# Finding the strain along [111] under uniaxial stress that gives MgO (rock salt) the wanted lattice thermal conductivity at 300 K

For MgO (rock salt), the lattice thermal conductivity at 300 K should come to 58.95 W/(m K), within 0.30 W/(m K), and the task is to find the strain along [111] under uniaxial stress that does this. Calculations are made with r2SCAN in VASP 6.6.1. The calculations can be set up at 0, +0.5, +1 and +1.5 %, and at no other settings.

I start at +1 %, which gives 56.73 W/(m K). This is below the target. To see how the value responds, I run at 0 % as well and get 60.47 W/(m K). Linearly, the last two runs point to about +0.41 %. The run at +0.5 %, as close as the settings allow, gives 58.80 W/(m K). With this result inside the tolerance, the search is complete after three runs.